### The effective electron mass of crystals of three elements: locating a target value

Calculations with PBE in VASP are used to search 15 crystals of three elements for one with an effective electron mass of 0.14 mₑ, within 0.02 mₑ. Only one candidate is calculated at a time. For each candidate, the band gap has been calculated previously. These values are collected in the table.

| candidate | band gap (eV) |
|---|---|
| ScGa5N6 (Cm) | 1.93 |
| Cs4SnO4 (C2/c) | 2.31 |
| CaZn5O6 (P-4m2) | 0.97 |
| Al3Sb2As (I-4m2) | 0.88 |
| K5Sr2Sb3 (I4/mmm) | 0.48 |
| TaAl3O7 (Cmmm) | 1.29 |
| Cs3Br2Cl (P-6m2) | 4.33 |
| HfSnS4 (I2_12_12_1) | 0.52 |
| Y2InN3 (Immm) | 1.29 |
| SrMgF4 (Cmc2_1) | 6.70 |
| Sc2CS (P3m1) | 1.29 |
| NaAgSe (I4/mmm) | 1.50 |
| Zr3Sn3N8 (R-3m) | 1.76 |
| CsMgCl3 (P6_3/mmc) | 5.11 |
| LaScO3 (Pmm2) | 1.79 |

The selection is guided by earlier results for crystals of three elements, in which a larger band gap mostly accompanies a larger effective electron mass.

A first calculation is made for Zr3Sn3N8, giving 0.43 mₑ.

As the result is too high, K5Sr2Sb3 is taken next, its band gap of 0.48 eV being smaller. The calculation gives 0.15 mₑ.

Since the target of 0.14 mₑ is met within the tolerance, this crystal is taken as the answer.